# Controlling the effective hole mass of Si2N2O (Cmc2_1) by strain along [100] under uniaxial stress

Calculations with PBE in VASP serve to find the strain along [100] under uniaxial stress that brings the effective hole mass of Si2N2O (Cmc2_1) to 2.6 mₑ, to within 0.1 mₑ. Calculations are available only at -1, 0, +1 and +2 %, so the answer must be chosen from these settings.

The first run, at 0 %, gives 2.3 mₑ. The result lies below the target, but one run cannot tell which way the setting should move. A run at +2 % gives 2.0 mₑ. After the step in the wrong direction, the search reverses and continues at −1 % with a result of 2.6 mₑ. This meets the target of 2.6 mₑ within the tolerance, and no further runs are needed.